The question taken up next concerns Al4C3 (R-3m): which biaxial strain in the (11-20) plane gives it a volume per atom of 11.636 Å³, to within 0.030 Å³? It is settled by calculations with PBE in VASP. Calculations are available at 0, +1.2, +2.4 and +3.6 % and at no other settings.

The first run, at +1.2 %, gives 11.863 Å³.

So far the result is too high. It is known that stretching a crystal usually gives it more volume, and this points the search toward 0 %. The value there is 11.652 Å³. Here the result agrees with the target of 11.636 Å³ to within the tolerance, and the search closes after two runs.